At which thickness of a hydrogen-capped film with (101) faces does the minimum direct gap of C (I4/mmm) reach 4.611 eV, within 0.050 eV? This is answered by calculations with HSE06 in VASP. The crystal structures were relaxed beforehand with LDA. Calculations are available only at the following settings: 4.3, 6.5, 8.6 and 10.8 Å.

At 8.6 Å, the starting point, the result is 3.842 eV. The result falls short of the target, but from one run alone the direction of change is unknown. A second run at 6.5 Å gives 4.096 eV.

The last step went in the right direction but not far enough. The next run is at 4.3 Å, further on, and gives 4.635 eV. The target is reached within the tolerance after three runs, and the search ends here.

All runs described above are collected in the following table in the order of execution.

| thickness (Å) | minimum direct gap (eV) |
|---|---|
| 8.6 | 3.842 |
| 6.5 | 4.096 |
| 4.3 | 4.635 |